### Finding the strain along [11-20] under uniaxial stress that gives BN (P-6m2) a chosen volume per atom

The question is which strain along [11-20] under uniaxial stress brings the volume per atom of BN (P-6m2) to 8.802 Å³, within 0.007 Å³. Calculations with rev-vdW-DF2 in VASP answer it. The available settings are -1, -0.5, 0, +0.5 and +1 %. No others can be run.

The search starts at 0 %. The result is 8.840 Å³.
The value so far is too high. It is known that stretching a crystal usually gives it more volume. This points to -0.5 %. The run there gave 8.804 Å³.
The result lies within the tolerance. No further runs are needed.